Calculations with PBE in GPAW 26.7.0 were run to find the biaxial strain in the (0001) plane that brought the volume per atom of CaSnBi2O6 (R-3) to 15.50 Å³ within 0.04 Å³. The available runs covered -1.5, -0.75, 0, +0.75 and +1.5 %, and nothing in between or beyond.

The starting point was 0 %. The result was 15.57 Å³. It was known that stretching a crystal usually gives it more volume. As the current value was too high, the search moved to −1.5 %, which gave 15.22 Å³. A run at −0.75 %, between −1.5 % and 0 %, was made next because the target lay between their results. It gave 15.39 Å³. Between the neighbouring settings −0.75 % and 0 % the result crossed 15.50 Å³, but no available setting came within the tolerance. The best result was 15.57 Å³, from 0 %. A linear estimate placed the crossing near −0.29 %.